Setting the volume per atom of BaPO3 (P2_1/c) through the choice of strain along [100] under uniaxial stress

At which strain along [100] under uniaxial stress does the volume per atom of BaPO3 (P2_1/c) come to 17.73 Å³, within 0.01 Å³? This is determined with PET-OMAD-S in UPET 0.3.1. Calculations are available only at -1.5, 0, +1.5 and +3 %.

The calculation at 0 % comes first and gives 17.56 Å³. As stretching a crystal usually gives it more volume and the result so far is too low, the search moves to +1.5 %, giving 17.64 Å³. From a straight line through the last two results, the target lies at about +3.2 %. We run at +3 %, the nearest setting available, and obtain 17.73 Å³. This lies within tolerance, so the search stops after three runs.

Below, each run is listed in the order in which it was carried out.

| strain (%) | volume per atom (Å³) |
|---|---|
| 0 | 17.56 |
| 1.5 | 17.64 |
| 3 | 17.73 |